**Target lattice thermal conductivity at 300 K within crystals that contain fluorine**

Which of these 9 crystals that contain fluorine has a lattice thermal conductivity at 300 K of 8.8 W/(m K), give or take 0.2 W/(m K)? We work through them one by one with PET-OMAD-S runs in UPET 0.3.1.

Below is the Debye temperature per candidate, as found in earlier calculations.

```
candidate	structure	elastic Debye temperature (K)
KMgF3	cubic perovskite	540.6
SrF2	fluorite	376.4
CaF2	fluorite	511.4
NaF	rock salt	475.9
CaCd3F8	Pm-3m	335.0
CdF2	fluorite	301.2
CaCdF4	P4/mmm	376.9
Ca3CdF8	Pm-3m	432.8
GaF3	R-3c	449.3
```

Earlier work on crystals that contain fluorine suggests a rule of thumb: where the Debye temperature is higher, the lattice thermal conductivity at 300 K is mostly higher too. We follow it here.

1. Starting with CdF2: 3.5 W/(m K).
2. That falls short. Trying a higher Debye temperature with Ca3CdF8 (432.8 K) gives 4.2 W/(m K).
3. Too low, so we chose CaF2, with a higher Debye temperature of 511.4 K. It gives 8.9 W/(m K).

That matches 8.8 W/(m K) within the tolerance, so this is our crystal.